17 crystals of space group P-43m. Looking for a Debye temperature of 174.70 K (within 20.00 K). One calculation per candidate, PET-MAD-S 1.6 in UPET.

Known from earlier runs: the volume per atom of each candidate. See the table.

<table>
<tr><th>candidate</th><th>volume per atom (Å³)</th></tr>
<tr><td>Ga4Sb3As</td><td>27.31</td></tr>
<tr><td>Al4AsP3</td><td>21.09</td></tr>
<tr><td>In4AsP3</td><td>26.38</td></tr>
<tr><td>Mg4TiN4</td><td>12.35</td></tr>
<tr><td>Zn4SeS3</td><td>20.36</td></tr>
<tr><td>Si3SnC4</td><td>11.66</td></tr>
<tr><td>SiSn3C4</td><td>14.46</td></tr>
<tr><td>Si3Ge5</td><td>21.76</td></tr>
<tr><td>Sr4H3F5</td><td>16.17</td></tr>
<tr><td>Ga3InAs4</td><td>24.21</td></tr>
<tr><td>Al4SbAs3</td><td>24.52</td></tr>
<tr><td>Si5Sn3</td><td>25.34</td></tr>
<tr><td>Cd4Te3Se</td><td>33.62</td></tr>
<tr><td>Mg3CdTe4</td><td>34.06</td></tr>
<tr><td>Li4Zn4Sb3P</td><td>19.66</td></tr>
<tr><td>Ga4AsP3</td><td>20.85</td></tr>
<tr><td>SiSn7</td><td>33.33</td></tr>
</table>

Among crystals of space group P-43m, earlier results link a larger volume per atom to a lower Debye temperature in most cases. The choice follows this.

Began with SiSn7, which gives 200.20 K. The value is too high. With a larger volume per atom of 34.06 Å³, Mg3CdTe4 is next and gives 170.20 K. Result for Mg3CdTe4 is 170.20 K, close enough to 174.70 K. Search ends after two runs.